## Tuning the mean nearest-neighbour distance of Co3Ir2Si10 (R-3m) by biaxial strain in the (010) plane

The target was a mean nearest-neighbour distance of 2.312 Å for Co3Ir2Si10 (R-3m), with a tolerance of 0.002 Å, and the setting to find was the biaxial strain in the (010) plane. All runs used PET-OMat-S in UPET 0.3.1. Runs were possible at -2.4, -1.6, -0.8 and 0 % and at no other settings.

The first run, at -0.8 %, gave 2.318 Å. Since stretching a crystal usually moves its atoms apart and the current value was too high, the next run went to -1.6 %. That run gave 2.308 Å. Neither -1.6 % nor -0.8 % gave a result within the tolerance, although these two neighbouring settings straddled 2.312 Å. Interpolating linearly between them gave about -1.28 %. Of the two, -1.6 % came closest with 2.308 Å.